Crystals that contain gallium screened for minimum direct gap

Goal: find, among 12 crystals that contain gallium, a crystal whose minimum direct gap is within 0.100 eV of 0.952 eV. The minimum direct gap of each candidate is calculated separately with r2SCAN in the unnamed code. For each candidate, the volume per atom is known from earlier calculations:

```json
[
  {"candidate": "Ga3AlN4 (P3m1)", "volume per atom (Å³)": 11.13},
  {"candidate": "Ga2SiGeO7 (Cm)", "volume per atom (Å³)": 11.01},
  {"candidate": "Y3Al2GaIn2N8 (Cm)", "volume per atom (Å³)": 12.17},
  {"candidate": "GaInN2 (P-3m1)", "volume per atom (Å³)": 13.07},
  {"candidate": "NaGaSnS4 (I-4)", "volume per atom (Å³)": 26.05},
  {"candidate": "Sc2AlGaO6 (P-6m2)", "volume per atom (Å³)": 10.67},
  {"candidate": "Ga3In2P5 (I-4m2)", "volume per atom (Å³)": 22.35},
  {"candidate": "Al2Ga3Sb5 (Imm2)", "volume per atom (Å³)": 29.10},
  {"candidate": "GaAgSnS4 (I-4)", "volume per atom (Å³)": 24.28},
  {"candidate": "Ga3Os (P4_2/mnm)", "volume per atom (Å³)": 17.83},
  {"candidate": "Ga2Ag2TeSe3 (Fmm2)", "volume per atom (Å³)": 26.19},
  {"candidate": "Ga6PN5 (P31m)", "volume per atom (Å³)": 12.61}
]
```

Within crystals that contain gallium, earlier results link a larger volume per atom to a smaller minimum direct gap in most cases. Candidates are chosen with this in mind.

First, GaInN2 is calculated. Its minimum direct gap is 1.110 eV.

To bring the value down, Ga3Os is chosen for its larger volume per atom of 17.83 Å³. It yields 1.099 eV.

Above target, so the search moves to Ga3In2P5, with a larger volume per atom (22.35 Å³), and obtains 1.501 eV.

The result for Ga3In2P5 moved away from the target, against the rule of thumb, so the volume per atom is not all that counts. The search continues. Since the value is above the target, the next candidate has a larger volume per atom: NaGaSnS4 at 26.05 Å³, giving 2.893 eV.

Contrary to the rule of thumb, NaGaSnS4 lies further from the target than the previous candidate. The volume per atom evidently does not decide the outcome alone, and the search goes on. Since the value is above the target, the next candidate has a larger volume per atom: Al2Ga3Sb5 at 29.10 Å³, giving 0.964 eV.

This crystal fits the requirement within the tolerance, which completes the search after five runs.